Calculations with r2SCAN in GPAW search 8 sheets that contain hafnium for an ionisation energy of 5.40 eV, within 0.05 eV. One candidate is calculated at a time. The calculations used structures relaxed beforehand with PBE.

The band gap of every candidate is known from earlier calculations. It is listed in the following table.

\begin{tabular}{lr}
\hline
candidate & band gap (eV) \\
\hline
ZrHf2TeS5 & 0.360 \\
HfO2 & 5.419 \\
HfSe2 & 0.972 \\
HfSeS & 1.139 \\
Zr2Hf2Te3Se3S2 & 0.299 \\
HfPtSe4 & 1.125 \\
HfS2 & 1.655 \\
HfPtS4 & 1.115 \\
\hline
\end{tabular}

For sheets that contain hafnium, earlier results link a larger band gap with a higher ionisation energy in most cases. The choice of the next candidate followed this rule.

HfPtS4 is calculated first. Its ionisation energy comes out as 6.40 eV.

The result is above the target. So the next candidate has a smaller band gap: Zr2Hf2Te3Se3S2, at 0.299 eV. It gives 5.33 eV.

A straight line through the last two results puts the target at a band gap of about 0.352 eV. Of the remaining candidates, ZrHf2TeS5 comes nearest, with 0.360 eV. It gives 5.38 eV.

This crystal is therefore the one sought.